## Choosing the share of As replaced by Sb for a desired density in In2AsP (P3m1)

At which share of As replaced by Sb does the density of In2AsP (P3m1) come to 5.310 g/cm³, within 0.006 g/cm³? This is determined here with PBEsol calculations carried out in the unnamed code. For this question, the available settings are 0, 33.3, 66.7 and 100 %. Runs at any setting in between cannot be made.

At 0 %, the first run gives a value of 5.212 g/cm³.

With the first run at an extreme setting and its value too low, all remaining choices lay on one side. Of these, 66.7 % was taken next. Its result was 5.299 g/cm³.

The change was in the right direction, though too small, and the setting is therefore taken further, to 100 %. The result is 5.327 g/cm³.

Between the neighbouring settings 66.7 % and 100 %, the result passes through the target of 5.310 g/cm³, but neither setting itself lies within the tolerance. A straight line between their results suggests the target would be reached at about 80 %. The closest actual result is that of 66.7 %, namely 5.299 g/cm³.